Using r2SCAN in VASP, the density of AlGaIn4As6 (Cm) is calculated at several values of the biaxial strain in the (001) plane until it comes to 5.202 g/cm³, within 0.010 g/cm³. Only the following settings can be run: -1.6, -0.8, 0, +0.8 and +1.6 %.

We start at −1.6 % and obtain 5.369 g/cm³.

The value so far is too high. Since stretching a crystal usually lowers its density, the next setting should lie on the side that corrects this, so the next run uses −0.8 %. It gives 5.311 g/cm³.

A linear estimate through the two latest runs points to about +0.70 %. Taking the nearest setting, +0.8 %, we obtain 5.196 g/cm³.

Since this lies within the tolerance, the setting is accepted and the search ends.